To find the biaxial strain in the (001) plane that gives AgAu3 (Cu3Au type) a mean nearest-neighbour distance of 2.8707 Å (within 0.0006 Å), we ran a series of EAM calculations in LAMMPS 22 Jul 2025. Keep in mind that the calculations are available at 0, +0.5, +1 and +1.5 % and at no other settings.

We start at 0 %. This gives 2.8749 Å. Starting from an extreme setting, the first result was too high. Settings on that side are exhausted by definition, so we move inward to +1 %. The result there is 2.8668 Å. Drawing a straight line through the last two results, the target falls at about +0.52 %. The nearest setting we can use is +0.5 %. It gives 2.8707 Å. That result is close enough to the target, and the search ends.

For reference, every run is collected in the following table in the order it was carried out.

| strain (%) | mean nearest-neighbour distance (Å) |
|---|---|
| 0 | 2.8749 |
| 1 | 2.8668 |
| 0.5 | 2.8707 |